At which biaxial strain in the (0001) plane does the in-plane stress of WMoSe2S2 (P-6m2) reach −8.565 GPa, within 0.800 GPa? I answer this with PET-OMat-S+D3(BJ) calculations in UPET 0.3.1. The settings I can compute are limited to -3, -1.5, +1.5 and +3 %.

The first run, at −1.5 %, gives −3.860 GPa.

Result so far: too high. It is known that more stretching needs more tensile stress, which points to −3 %. That run gives −8.233 GPa. This result lies within the tolerance of the target, and I stop after two runs.